For WMo6C7 (Cm) I wanted the biaxial strain in the (100) plane at which the density reaches 9.79 g/cm³, within 0.03 g/cm³. I searched for it with PET-OMat-S calculations in UPET 0.3.1. The available settings are -2, -1, 0, +1 and +2 %. No runs are possible between or beyond these values.

I started at +2 %, which gave 9.33 g/cm³. The value so far is too low. Since stretching a crystal usually lowers its density, I moved to +1 %, which gave 9.47 g/cm³. Drawing a straight line through the last two results, I expected the target near -1.3 %. The closest setting I could use was -1 %, which gave 9.73 g/cm³. The value moved the right way, not far enough. At -2 %, further on, I got 9.87 g/cm³. This search ended without a match. -2 % and -1 % are next to each other among the available settings, and their results enclose 9.79 g/cm³, yet both fall outside the tolerance. I record -1 % as the closest, with 9.73 g/cm³. Interpolating linearly between them puts the target at about -1.4 %.